Which pressure brings the lattice parameter a of SrGeO3 (cubic perovskite) to 3.85 Å? We accept anything within 0.01 Å. To find out, we run MACE-MPA-0 in MACE. There are runs at 0, 5, 10 and 15 GPa. Those are the only settings we can use.

We start at 5 GPa. The result is 3.82 Å.

The value came out too low. What we know is that pressure usually shortens the lattice parameters. So 0 GPa is the sensible next step. It gives 3.85 Å. That result falls inside the tolerance. The search ends here, with two runs in total.